**Finding among crystals of space group P-6m2 a crystal with a given basal-plane phonon-limited resistivity at 300 K**

The aim is to find, among 17 crystals of space group P-6m2, a crystal with a basal-plane phonon-limited resistivity at 300 K of 64 μΩ cm, accepted within 2 μΩ cm. Each candidate is calculated separately with r2SCAN, using the unnamed plane-wave code. Earlier calculations provide the Drude plasma energy for every candidate, as shown in the following table.

```
candidate,Drude plasma energy (eV)
InAg2Au,7.23
BaAlGa,2.85
TaMoC2,4.52
Ru3Mo,7.10
Au3Pt,7.40
SrCdSi,2.80
ZrMoN2,2.79
AlRu5,5.95
LaAlGa,3.78
HfTaN2,4.47
W2MoC3,3.49
VMoN2,4.31
TiAl2Ag,3.85
RuMoGe,4.86
PtRu5,7.29
Nb2VCN2,3.75
W2SiC,4.22
```

Among crystals of space group P-6m2, a higher Drude plasma energy has mostly gone with a lower basal-plane phonon-limited resistivity at 300 K in earlier results. This trend guides the choice of candidates. The first calculation is for Au3Pt. Its basal-plane phonon-limited resistivity at 300 K comes out as 4 μΩ cm. Because the value is too low, the search turns to ZrMoN2, which has a lower Drude plasma energy (2.79 eV). The calculation gives 64 μΩ cm. This crystal is the one that was looked for, so the search ends here.